Selecting among crystals of space group Pm-3m by Young's modulus

Using PBEsol in VASP, we calculate the Young's modulus of 10 crystals of space group Pm-3m one by one until we find a value within 5 GPa of 21 GPa. The table below lists the volume per atom of each candidate, taken from earlier calculations.

```
candidate  volume per atom (Å³)
Ti3AlGe                  19.804
Na4HF3                   12.636
Y3CdN                    21.673
HgPb3F8                  16.255
Cs3LiF4                  23.989
Mg8Ge3Pb                 22.651
Ca3MgSe4                 24.234
CsRb3H4                  27.435
Mg3ZnS4                  16.982
Cr4C3N                    8.296
```

For crystals of space group Pm-3m, previous results indicate that the Young's modulus mostly falls as the volume per atom rises: a larger volume per atom tends to mean a lower Young's modulus. The choice of candidate follows this trend.

The first candidate is Ca3MgSe4, and its Young's modulus comes out at 88 GPa. That is above the target, so the next candidate should have a larger volume per atom: CsRb3H4, whose volume per atom is 27.435 Å³. It gives 21 GPa. That meets the requirement, and this crystal is the one the search was after. The search took two runs.